### Setting the mean nearest-neighbour distance of TiNbSiGe (Pmm2) through control of biaxial strain in the (001) plane

Calculations with r2SCAN in VASP serve to establish the biaxial strain in the (001) plane at which TiNbSiGe (Pmm2) attains a mean nearest-neighbour distance of 2.5794 Å, within 0.0040 Å. The available runs are restricted to the settings -2, -1, 0, +1 and +2 %.

Starting at 0 %, the calculation returns 2.6030 Å. The last value was too high. Because stretching a crystal usually moves its atoms apart, the search continued at -2 %, where the value is 2.5577 Å. The last two results, joined by a straight line, reach the target at roughly -1.0 %. At -1 %, the nearest available setting, the result is 2.5802 Å. This lies within the tolerance, and the search is complete after three runs.